### Screening films that contain scandium for a target surface energy

This search goes through 13 films that contain scandium, one at a time, until one shows a surface energy of 2.7 J/m² within 0.1 J/m². Method: PET-OMAD-S in UPET 0.3.1.

The candidates, with mean nearest-neighbour distance as known from earlier calculations:

| candidate | crystal structure | film | mean nearest-neighbour distance (Å) |
|---|---|---|---|
| NaScPd2(110) | P4/mmm | 6.8 Å | 2.745 |
| ScCu(010) | Cmcm | 9.9 Å | 2.619 |
| ScHfRu2(110) | P4/mmm | 4.6 Å | 2.611 |
| ScZnAlPd(110) | F-43m | 9.0 Å | 2.634 |
| YSc4N5(010) | Immm | 6.9 Å | 2.213 |
| Sc3AlN4(010) | C2/m | 4.6 Å | 2.021 |
| ScSi(001) | Cmcm | 10.9 Å | 2.558 |
| ScAlGaN3(010) | C2/c | 9.3 Å | 2.023 |
| Sc2GeTe4(100) | I-4m2 | 5.8 Å | 2.758 |
| Li2ScAg2(110) | C2/m | 3.5 Å | 2.608 |
| Sc2InN3(001) | Immm | 19.4 Å | 2.182 |
| ScC(001) | rock salt | 13.9 Å | 2.301 |
| ScRu(110) | CsCl type | 9.0 Å | 2.689 |

Guide for the choice: in earlier results for films that contain scandium, mean nearest-neighbour distance and surface energy mostly move in opposite directions, a larger mean nearest-neighbour distance with a lower surface energy.

First candidate: ScCu(010), with a surface energy of 1.1 J/m².

That is below the target, so the next candidate should have a smaller mean nearest-neighbour distance: Sc3AlN4(010), whose mean nearest-neighbour distance is 2.021 Å. It gives 3.0 J/m².

Linear estimate from the last two results: a mean nearest-neighbour distance of about 2.115 Å. Next is Sc2InN3(001) (2.182 Å), the closest left, with 2.7 J/m².

The search ends here, with this crystal as the answer.